Among 8 crystals of space group Cm, one with a band gap of 0.448 eV, within 0.080 eV, was to be found. Candidates were calculated one at a time with rSCAN in VASP 6.6.1. Before these calculations, the structures were relaxed with PBEsol. The mean atomic mass is already known for every candidate and is listed below:

```
candidate    mean atomic mass (u)
Zn3CdO4                     46.57
Ni3Sn2Bi2                  118.78
Mg3Zn2CdO6                  34.34
Al2Ga5InSb8                 93.22
TaWCN                       97.70
GdGa3O6                     46.24
In3Cu5O4                    60.52
TaVH                        77.63
```

Among crystals of space group Cm, earlier results indicate that the band gap is mostly smaller where the mean atomic mass is higher. This served as a guide in the search.

1. The search was started with Mg3Zn2CdO6, which gave 2.058 eV.
2. The result exceeded the target, and TaVH, whose mean atomic mass was 77.63 u, was chosen for its higher mean atomic mass. It gave 0.000 eV.
3. From a straight line through the last two results, a mean atomic mass of about 68.21 u would be needed. In3Cu5O4, with 60.52 u, is the closest of those left and gave 0.000 eV.
4. To bring the result up, Zn3CdO4 was taken next, as its mean atomic mass of 46.57 u is lower. It gave 0.762 eV.

The search has been stopped without a match. From the results so far and the rule that guided the search, the wanted crystal should have a mean atomic mass between 46.57 u and 60.52 u, but none of the untried candidates falls in that range. The closest result was that of Zn3CdO4, with 0.762 eV.